At which biaxial strain in the (0001) plane does the band gap of SnSeS (P-3m1) come to 0.86 eV, within a tolerance of 0.01 eV? To answer this, a series of r2SCAN+rVV10 calculations was run in VASP 6.6.1. Structural relaxation had been performed earlier with PBE+D3(BJ), and the resulting crystal structures were used as they were. Calculations are available only at 0, +0.5, +1 and +1.5 %, so the answer can be given only in terms of these settings.

The first run, at 0 %, gives 1.00 eV. The opening run used a setting at the limit of the range, and its value turned out to be too high. This left only one side of the range open, so the search moved on to +1 %, where the value was 0.92 eV.

A straight line through the last two runs reaches the target at about +1.75 %. The nearest available setting is +1.5 %, which gives 0.86 eV. Since this agrees with the target of 0.86 eV within the tolerance, no further runs are needed.